**Searching over biaxial strain in the (0001) plane for a target volume per atom in Al3InAs4 (R3m)**

I looked for the biaxial strain in the (0001) plane at which Al3InAs4 (R3m) has a volume per atom of 25.0 Å³, allowing 0.1 Å³ either way, and used PBE in VASP for every run. Runs can be done at -1.6, -0.8, 0, +0.8 and +1.6 % and at no other setting.

The first run, at -1.6 %, gave 24.4 Å³.

The current value is too low. Stretching a crystal usually gives it more volume, so I chose -0.8 % as the next setting. It gave 24.7 Å³.

A linear estimate from the last two runs points to about 0.00 %. I used 0 %, the closest available setting, and it gave 25.0 Å³.

Since this lies within the tolerance, no further runs were needed. The search took three runs in total.